### Matching a chosen elastic constant C11 within crystals with the rock-salt structure that contain carbon

Runs with r2SCAN in VASP are made on 9 crystals with the rock-salt structure that contain carbon, one candidate at a time, to find one with an elastic constant C11 of 244 GPa to within 20 GPa. Earlier calculations give the following values of formation energy for the candidates.

\begin{tabular}{lr}
\hline
candidate & formation energy (eV/atom) \\
\hline
InC & 1.3407 \\
GeC & 1.2381 \\
SnC & 1.2221 \\
ZrC & -1.0732 \\
MoC & 0.0984 \\
HfC & -1.1802 \\
TiC & -1.0452 \\
TaC & -0.7240 \\
VC & -0.5933 \\
\hline
\end{tabular}

Previous results suggest that, for crystals with the rock-salt structure that contain carbon, the elastic constant C11 is mostly lower where the formation energy is higher. Candidates are picked with this in mind.

We begin with ZrC. Its elastic constant C11 is calculated as 475 GPa. That is too high, so a crystal with a higher formation energy is next: VC, whose formation energy is -0.5933 eV/atom. It gives 670 GPa. The rule of thumb fails for VC, whose result is further off than before. So more than formation energy is at work here. Carrying on. Since that is too high, InC is run next for its higher formation energy (1.3407 eV/atom). It gives 238 GPa. This is the crystal we were looking for, so the search stops here.